**Finding the biaxial strain in the (001) plane that gives Al2CuRh (P4/mmm) its desired density**

At which biaxial strain in the (001) plane does the density of Al2CuRh (P4/mmm) reach 7.05 g/cm³, within 0.01 g/cm³? Calculations with PBEsol in GPAW are used to answer this question. Within this study, a crystal can be computed at -2, -1, 0, +1 and +2 % only.

The search begins at 0 %, where the result is 6.96 g/cm³.

It is well established that stretching a crystal usually lowers its density. As the current result was too low, the setting -1 % was the sensible next choice, and it returned 7.00 g/cm³.

The two latest results, joined by a straight line, suggest about -2.2 %. At -2 %, the closest available value, the calculation gives 7.05 g/cm³.

The result falls within the tolerance, which concludes the search.